The question is which biaxial strain in the (0001) plane brings the band gap of InS (P-6m2) to 1.609 eV, with a tolerance of 0.040 eV. It is answered with B3PW91 calculations in PySCF 2.15.1. The crystal structures were relaxed with PBE+D3(BJ) before these calculations. Only the following settings can be computed: -1.5, 0, +1.5 and +3 %.

The first run, at 0 %, gives 1.880 eV. Too high so far. To find out which way to go, a second run is made at −1.5 %, with the result 2.173 eV. A straight line through the last two runs reaches the target at about +1.4 %. The nearest available setting is +1.5 %, which gives 1.583 eV. With this result the target of 1.609 eV is met within the tolerance, after three runs in total.